Let's find, for CrWSn2S8 (single layer), the biaxial strain in its plane at which the film height is 8.89 Å, allowing 0.01 Å either way. The calculations are done with PBEsol in GPAW 26.7.0. Before guessing, remember that the setting can only be 0, +1.5, +3 and +4.5 %, because those are the runs we are able to do.

We start at 0 % and get 8.96 Å. Look at where we started: an end of the range, and the value was already too high. Only one direction is left, so we go to +3 %, which gives 8.81 Å. Drawing a straight line through these two points, the target falls at roughly +1.4 %. We go to +1.5 %, the closest setting we can use, and get 8.89 Å. Here the result is inside the tolerance, and the search is done after three runs.